Using PBEsol+DMFT in w2dynamics, we look for the biaxial strain in the (110) plane that brings the maximum lasting d-shell moment of MnAlCo2 (Heusler) to 3.225 μB, within 0.005 μB. The crystal structures were relaxed beforehand with PBEsol, and these calculations start from those structures. The calculations assume a paramagnet at 600 K. We're limited here, because the only settings available for a run are -1.6, -0.8, 0, +0.8 and +1.6 %.

Beginning at -1.6 %, the result is 3.119 μB. An extreme setting was tried first, and its value is too low. The search therefore moves to the remaining side, starting with 0 %, which yields 3.186 μB. A straight line through the last two runs reaches the target at about +0.93 %. The nearest setting we can use is +0.8 %, and it gives 3.202 μB. Following a straight line through the last two results lands us near +1.95 %. Running at the closest setting, +1.6 %, we get 3.228 μB. This lands close enough to 3.225 μB, so we are done after four runs.